At which biaxial strain in the (0001) plane does the density of GaIn3SbP3 (R3m) reach 5.11 g/cm³, within 0.01 g/cm³? PET-OMAD-S calculations in UPET 0.3.1 are used to find out. No settings other than -1.5, -1, -0.5 and 0 % can be run.

We start at -1 % and obtain 5.07 g/cm³. The value so far is too low. Since stretching a crystal usually lowers its density, the next run uses -1.5 %, which gives 5.11 g/cm³. This meets the target within the tolerance, which ends the search.